# Identifying, among crystals of space group P-3m1 that contain aluminium, a crystal of given elastic constant C12

This search looks for a crystal with an elastic constant C12 of 32.1 GPa, within 4.0 GPa, among 12 crystals of space group P-3m1 that contain aluminium. Each candidate is calculated separately with PBEsol as implemented in VASP 6.6.1. The candidates and their formation energy, known from earlier calculations, are as follows.

| candidate | formation energy (eV/atom) |
|---|---|
| AlCo2Ge2 | -0.3679 |
| Al3Cu2 | -0.1696 |
| NbAl2Ru3 | -0.6345 |
| YbYAl2O6 | -3.4033 |
| Ti3Al2Mo | -0.3803 |
| Y3Mg2Al | -0.2249 |
| BaAl2C2 | -0.0152 |
| Al3Pt2 | -0.9992 |
| LaScAl2O6 | -3.2003 |
| SrAl2Si2 | -0.3041 |
| Al3Ni2Ru | -0.6628 |
| YAl2InO6 | -2.8571 |

Earlier results show that for crystals of space group P-3m1 that contain aluminium the elastic constant C12 is mostly lower when the formation energy is higher. The choice of candidates follows this trend.

The first candidate is LaScAl2O6, with a calculated elastic constant C12 of 127.1 GPa. As the result lies above the target, Y3Mg2Al is chosen next for its higher formation energy of -0.2249 eV/atom. It yields 30.2 GPa. This lies within the tolerance, which identifies this crystal as the one sought.